Target: a Debye temperature of 503.07 K, within 20.00 K. Candidates: 13 crystals that contain zinc. Each is calculated in turn with rigid-ion Morse, using LAMMPS 22 Jul 2025.

Each candidate's mean atomic mass, known in advance, is given below.

```
candidate          mean atomic mass (u)
MgZnO2 (P4/nmm)                   30.42
MgZn4O5 (C2/m)                    36.58
MgZn4O5 (I-4m2)                   36.58
CaZn5O6 (P31m)                    38.58
Ca4ZnO5 (R-3m)                    30.57
MgZn3Sn2O8 (R-3m)                 41.85
MgScZnAl3O8 (R3m)                 24.54
Mg3ZnSn2O8 (R-3m)                 35.98
Mg4ZnO5 (C2/m)                    24.26
Zn5CoO6 (P3m1)                    40.15
Mg4ZnO5 (R-3m)                    24.26
CaZnO2 (R3m)                      34.36
MgZnSn4O10 (Amm2)                 45.28
```

For crystals that contain zinc, a higher mean atomic mass has mostly gone with a lower Debye temperature in earlier results, and the choice follows this. Starting with CaZnO2, the calculation gives 528.35 K. To lower the result, the next crystal has a higher mean atomic mass: MgZn4O5 (C2/m), 36.58 u, giving 645.83 K. MgZn4O5 (C2/m) moved the result away from the target, against the rule of thumb. So mean atomic mass is not all that counts. The search continues. Since the value is too high, the next candidate has a higher mean atomic mass: MgZnSn4O10, with 45.28 u. Result: 493.67 K. That is the crystal we were looking for, found after three runs.